For Zn5Te3Se2 (R3m), we searched for the biaxial strain in the (10-10) plane at which the volume per atom equals 26.497 Å³ to within 0.070 Å³, using PBE as implemented in VASP. Only the settings -2, -1, 0, +1 and +2 % are accessible in these calculations.

Starting at 0 %, we obtain 27.115 Å³. Our value is too high. We know that stretching a crystal usually gives it more volume, so the next setting to try is −1 %, and it yields 26.782 Å³.

Fitting a straight line to the last two points gives an estimate of about −1.9 %. The next run is at the nearest available setting, −2 %, and gives 26.449 Å³. This is within the tolerance, so the search is complete.

To make the procedure easier to follow, the runs described above are listed here in the order they were made.

| strain (%) | volume per atom (Å³) |
|---|---|
| 0 | 27.115 |
| −1 | 26.782 |
| −2 | 26.449 |